Finding the share of Al replaced by Ga that gives ScAl2InN4 (Imma) a chosen volume per atom

At what share of Al replaced by Ga does the volume per atom of ScAl2InN4 (Imma) reach 10.48 Å³, to within 0.03 Å³? We answer this with calculations using PET-MAD-S 1.6 in UPET 0.3.1. The choice is restricted to 0, 25, 50, 75 and 100 %, since these are the only settings at which a run can be made.

Our first calculation is made at 0 %. It gives 10.04 Å³. An extreme setting was used first, and it produced a value below what we want. The search can only go one way from there. The next run, with 50 %, gives 10.32 Å³.

A linear estimate from the last two runs puts the target near 79 %. The nearest setting we can use is 75 %, and it gives 10.47 Å³. The run at 75 %, with 10.47 Å³, meets the target, and we stop after three runs.